Which of 13 films that contain tellurium has an ionisation energy of 5.21 eV, within 0.05 eV? The search answers this by calculating one candidate at a time with PBEsol in Quantum ESPRESSO 7.5.

The following table gives the mean nearest-neighbour distance of each candidate. The values come from earlier calculations.

```json
[
  {"candidate": "ZnTe(110)", "crystal structure": "zinc blende", "film": "6.4 Å", "mean nearest-neighbour distance (Å)": 2.59},
  {"candidate": "RbAuTe(001)", "crystal structure": "Pmma", "film": "14.4 Å", "mean nearest-neighbour distance (Å)": 2.96},
  {"candidate": "NaLaTe2(10-10)", "crystal structure": "R-3m", "film": "6.6 Å", "mean nearest-neighbour distance (Å)": 3.04},
  {"candidate": "Hg3Te2Se(11-20)", "crystal structure": "P3m1", "film": "6.8 Å", "mean nearest-neighbour distance (Å)": 2.70},
  {"candidate": "Cd5Te4S(11-20)", "crystal structure": "R3m", "film": "9.0 Å", "mean nearest-neighbour distance (Å)": 2.69},
  {"candidate": "GeTe(11-20)", "crystal structure": "R3m", "film": "4.2 Å", "mean nearest-neighbour distance (Å)": 2.76},
  {"candidate": "Zn2Cd2Te3S(11-20)", "crystal structure": "–", "film": "9 Å, S at the surface", "mean nearest-neighbour distance (Å)": 2.51},
  {"candidate": "Pb4TeSe2S(100)", "crystal structure": "I4/mmm", "film": "6.2 Å", "mean nearest-neighbour distance (Å)": 2.80},
  {"candidate": "CdPb3Te4(100)", "crystal structure": "C2/m", "film": "21.9 Å", "mean nearest-neighbour distance (Å)": 3.04},
  {"candidate": "CdTe(10-10)", "crystal structure": "wurtzite", "film": "7.9 Å", "mean nearest-neighbour distance (Å)": 2.75},
  {"candidate": "Sc2GeTe4(100)", "crystal structure": "I-4m2", "film": "11.7 Å", "mean nearest-neighbour distance (Å)": 2.78},
  {"candidate": "Cd2TeSe(100)", "crystal structure": "P4/nmm", "film": "8.3 Å", "mean nearest-neighbour distance (Å)": 2.63},
  {"candidate": "LiScTe2(11-20)", "crystal structure": "R3m", "film": "4.6 Å", "mean nearest-neighbour distance (Å)": 2.75}
]
```

Within films that contain tellurium, the ionisation energy is mostly lower where the mean nearest-neighbour distance is larger. This rule from earlier results directs the search. A first calculation for RbAuTe(001) yields an ionisation energy of 3.55 eV. The value is below the target. The next candidate should have a smaller mean nearest-neighbour distance. ZnTe(110) has 2.59 Å, and it gives 5.19 eV. The target of 5.21 eV is reached within the tolerance. This crystal is the answer, found after two runs.